Finding the wanted electron affinity among films with (11-20) faces

Using PBEsol in Quantum ESPRESSO 7.5, we calculate the electron affinity of 10 films with (11-20) faces one at a time until one lies within 0.04 eV of 3.78 eV.

Known values of the band gap from earlier calculations are given for all candidates in the table below.

| candidate | crystal structure | film | band gap (eV) |
|---|---|---|---|
| AlGa3As3P(11-20) | R3m | 7.9 Å | 0.992 |
| MgBeO2(11-20) | P3m1 | 10.5 Å | 3.521 |
| MgTiO3(11-20) | R-3 | 5.1 Å | 3.236 |
| InCuSe2(11-20) | R3m | 8.2 Å | 0.318 |
| Al2Ga2InAs5(11-20) | R3m | 4.1 Å | 1.654 |
| AlGa3As2P2(11-20) | R3m | 3.9 Å | 1.714 |
| LiAg2BrCl2(11-20) | P3m1 | 3.8 Å | 2.599 |
| MgHgTeSe(11-20) | R3m | 6.7 Å | 1.357 |
| Si7C(11-20) | R3m | 3.7 Å | 0.663 |
| Zn2TeSe(11-20) | R3m | 6.2 Å | 1.616 |

The search is guided by earlier results for films with (11-20) faces: where the band gap is larger, the electron affinity is mostly smaller.

1. For AlGa3As3P(11-20), the first candidate, the calculation gives 4.17 eV.
2. The value is too high. Zn2TeSe(11-20), with a larger band gap of 1.616 eV, comes next and gives 3.79 eV.

This crystal is the one that was looked for, and the search ends.